For InPS4 (I-4), the strain along [100] under uniaxial stress is varied until the volume per atom is within 0.030 Å³ of 26.317 Å³. The runs use PBE in VASP. No runs can be made at settings other than 0, +1, +2 and +3 %.

The initial run is at 0 %. It gives 26.065 Å³.

The last result is too low. Given that stretching a crystal usually gives it more volume, the search moves to +1 %. This setting yields 26.220 Å³.

Fitting a straight line to the last two results puts the target near +1.6 %. The run is made at +2 %, the nearest available setting, giving 26.377 Å³.

No setting meets the target. +1 % and +2 % are neighbouring settings whose results bracket 26.317 Å³, but neither lies within the tolerance. The closer one is +2 %, with 26.377 Å³. A straight line between the two results reaches 26.317 Å³ at about +1.6 %.

Runs described in this section are collected below in the order they were carried out.

```
strain (%)	volume per atom (Å³)
0	26.065
1	26.220
2	26.377
```